## Finding the biaxial strain in the (0001) plane that gives Zr2AlN (P6_3/mmc) a wanted in-plane stress

We want the in-plane stress of Zr2AlN (P6_3/mmc) to be 2.9 GPa, within 0.6 GPa, and vary the biaxial strain in the (0001) plane to get there. The calculations use PBE in VASP. Possible runs are restricted to the settings -2, -1, +1 and +2 %.

A first calculation at -2 % gives -5.9 GPa. Current value: too low. Because more stretching needs more tensile stress, the search moves toward -1 %. Result: -2.8 GPa.

A linear estimate through the two latest runs points to about +0.8 %. Taking the nearest setting, +1 %, we obtain 2.7 GPa. Since this lies within the tolerance, the setting is accepted and the search ends.